For ScAgSe2 (P-3m1), the question was which biaxial strain in the (0001) plane would bring the volume per atom to 21.090 Å³, within 0.030 Å³. Runs with AM05 in ABINIT were made to settle it. Only -0.75, 0, +0.75 and +1.5 % were open to calculation, so the answer had to be chosen from among these values.

We began at 0 % and obtained 20.911 Å³. The result so far was too low. Since stretching a crystal usually gives it more volume, the next run used +0.75 %, which gave 21.086 Å³. This fell within the tolerance, so the search was complete after two runs.